**Finding the biaxial strain in the (0001) plane for a target volume per atom in Cd5SeS4 (R3m)**

At which biaxial strain in the (0001) plane does the volume per atom of Cd5SeS4 (R3m) come to 25.45 Å³, within 0.03 Å³? This is answered with calculations in VASP 6.6.1, using PBEsol. We can run calculations at the following settings only: -1, -0.5, 0, +0.5 and +1 %.

The search starts at -0.5 %. The result is 25.32 Å³. The current value is too low. From physics, stretching a crystal usually gives it more volume. The search therefore moves to +0.5 %. This run gives 25.60 Å³. The last two runs define a straight line. That line meets the target at about -0.04 %. The next run is at the nearest available setting, 0 %, and gives 25.46 Å³. That meets the target of 25.45 Å³. No further runs are needed.